### Finding the biaxial strain in the (001) plane that gives SrTiO3 (I4/mcm) a chosen density

The question here is which biaxial strain in the (001) plane sets the density of SrTiO3 (I4/mcm) to 5.100 g/cm³, within 0.009 g/cm³, and we answer it with MACE-MPA-0 calculations in MACE. Only the settings -3, -2, -1 and 0 % are open to calculation.

A first calculation at -3 % gives 5.160 g/cm³. The current result is too high. It is known that stretching a crystal usually lowers its density. The search accordingly steps to -1 %, where the value becomes 5.037 g/cm³.

A straight line through the two latest results crosses the target near -2.0 %. We therefore calculate at -2 %, the nearest setting, and get 5.098 g/cm³. This lies within the tolerance of the target, so the search ends.

The table below lists every run described above in the order in which it was made.

```
strain (%),density (g/cm³)
-3,5.160
-1,5.037
-2,5.098
```